# Selection of a crystal by ionisation energy from films that contain gallium

Which of 11 films that contain gallium had an ionisation energy of 4.3 eV, to within 0.1 eV, was determined by calculating one candidate at a time with r2SCAN in the unnamed plane-wave code. Structural relaxation had been carried out earlier with a different method, PBEsol.

Earlier calculations had already given the band gap of every candidate. These values were as follows.

```
candidate           crystal structure    film  band gap (eV)
Al3Ga2SbAs4(11-20)                R3m   4.1 Å          1.926
Sc2GaInN4(010)                 P2_1/m   6.3 Å          1.044
AlGaIn2As4(010)                    Cm   8.3 Å          1.379
ScGaO3(11-20)                     R3c   5.2 Å          3.505
Ga3InSb2AsP(010)                   Cm   8.4 Å          1.128
AlGa4As4P(010)                     Cm   7.9 Å          1.321
Ga3Sb2As(110)                  Cmc2_1   4.1 Å          1.806
GaInSb2(11-20)                   P3m1   4.5 Å          1.493
ZnGa2S4(101)                    I-42m  13.9 Å          2.446
AlGaInAs3(110)                 C222_1   5.5 Å          0.197
AlGaIn2Sb4(11-20)                P3m1  11.2 Å          1.128
```

Since earlier results for films that contain gallium had mostly paired a larger band gap with a higher ionisation energy, this relation was used to pick the next candidate.

1. The first candidate was AlGa4As4P(010), with an ionisation energy of 5.4 eV.
2. A result that high called for a smaller band gap. The next candidate, Sc2GaInN4(010), with a band gap of 1.044 eV, gave 4.3 eV.

This was the crystal that had been looked for, and the search ended.